Which of 11 crystals of space group P4/mmm has a formation energy of -0.986 eV/atom, within 0.090 eV/atom? The formation energy was calculated for one candidate at a time with r2SCAN in GPAW. The table below lists the mean atomic mass of each candidate, which is already known.

```
candidate   mean atomic mass (u)
Ca2TiSnO6                  34.27
LaTiSO2                    50.17
TaNbC2                     74.47
Y3InP3N                    61.06
ZrAl2PbO6                  44.84
Ti3GeSnC3                  46.37
Tl2ICl                    142.78
TiAlRh2                    70.17
Pb2TeS                    143.51
Rb2AlTlCl6                 61.50
Sr3Zr2SnO9                 47.20
```

In earlier results for crystals of space group P4/mmm, crystals with a higher mean atomic mass have mostly shown a higher formation energy. This observation is used to choose among the candidates.

The value obtained for Rb2AlTlCl6, the starting candidate, is -1.637 eV/atom. The value lies below the target. TaNbC2, whose mean atomic mass is higher at 74.47 u, is therefore calculated next and gives -0.719 eV/atom. Linear estimate from the last two results: a mean atomic mass of about 70.70 u. The closest remaining candidate is TiAlRh2, at 70.17 u. It gives -0.996 eV/atom. This is the crystal that was looked for, and the search concludes after three runs.